A surface energy of 2.96 J/m², to within 0.10 J/m², is wanted from among 15 films that contain vanadium. The surface energy is worked out in Quantum ESPRESSO with PBEsol, one crystal at a time. The table lists the mean nearest-neighbour distance for each candidate, taken from earlier calculations.

```json
[
  {"candidate": "VMnSi4(100)", "crystal structure": "C2/m", "film": "3.8 Å", "mean nearest-neighbour distance (Å)": 2.43},
  {"candidate": "TiVO4(100)", "crystal structure": "Pmn2_1", "film": "5.6 Å", "mean nearest-neighbour distance (Å)": 1.77},
  {"candidate": "MgV2O6(110)", "crystal structure": "C2/m", "film": "6.5 Å", "mean nearest-neighbour distance (Å)": 1.71},
  {"candidate": "NbVO4(100)", "crystal structure": "Imm2", "film": "5.9 Å", "mean nearest-neighbour distance (Å)": 1.83},
  {"candidate": "Nb3V2N5(010)", "crystal structure": "Amm2", "film": "21.4 Å", "mean nearest-neighbour distance (Å)": 2.11},
  {"candidate": "VPt2(010)", "crystal structure": "Immm", "film": "3.8 Å", "mean nearest-neighbour distance (Å)": 2.54},
  {"candidate": "VO2(100)", "crystal structure": "P4_2/mnm", "film": "4.5 Å", "mean nearest-neighbour distance (Å)": 1.79},
  {"candidate": "Zr2VCN2(010)", "crystal structure": "Imm2", "film": "4.5 Å", "mean nearest-neighbour distance (Å)": 2.10},
  {"candidate": "VSiC2(11-20)", "crystal structure": "P3m1", "film": "6.2 Å", "mean nearest-neighbour distance (Å)": 1.84},
  {"candidate": "Nb3VN4(11-20)", "crystal structure": "P-6m2", "film": "4.4 Å", "mean nearest-neighbour distance (Å)": 1.98},
  {"candidate": "NbVC(11-20)", "crystal structure": "P3m1", "film": "4.5 Å", "mean nearest-neighbour distance (Å)": 2.01},
  {"candidate": "V2MnFe(110)", "crystal structure": "P4/mmm", "film": "4.0 Å", "mean nearest-neighbour distance (Å)": 2.31},
  {"candidate": "ScVSi2Ge2(010)", "crystal structure": "Amm2", "film": "7.3 Å", "mean nearest-neighbour distance (Å)": 2.52},
  {"candidate": "NbVN2(100)", "crystal structure": "Imm2", "film": "5.7 Å", "mean nearest-neighbour distance (Å)": 2.01},
  {"candidate": "TaVN2(11-20)", "crystal structure": "P-6m2", "film": "4.3 Å", "mean nearest-neighbour distance (Å)": 1.99}
]
```

For films that contain vanadium, earlier results link a larger mean nearest-neighbour distance with a higher surface energy in most cases. That trend steers the choice of candidate.

1. Zr2VCN2(010) is calculated first and gives 1.47 J/m².
2. Since the value is too low, ScVSi2Ge2(010) is chosen for its larger mean nearest-neighbour distance of 2.52 Å. Its result is 1.62 J/m².
3. That is too low, so next comes a crystal with a larger mean nearest-neighbour distance: VPt2(010), at 2.54 Å. It gives 2.95 J/m².

This crystal is the one sought. The search is complete after three runs.